Finding the share of C replaced by N at which HfC (rock salt) reaches a target shear modulus

We search for the share of C replaced by N at which the shear modulus of HfC (rock salt) equals 64.3 GPa within 2.0 GPa, using CHGNet 0.3.0 in the chgnet package. Runs can only be done at 0, 25, 50, 75 and 100 %. Nothing in between is available.

A first run at 0 % gives a value of 89.5 GPa.

With the first run at an extreme setting giving too high a value, there was only one way to go, and 50 % was run next, giving 75.6 GPa.

Joining the last two results by a straight line gives about 91 % for the target. At 100 %, the nearest setting, the result is 45.0 GPa.

The linear estimate from the last two runs puts the target near 68 %. We run at 75 %, the closest setting, and obtain 65.5 GPa.

The target of 64.3 GPa is met within the tolerance, and the search finishes after four runs.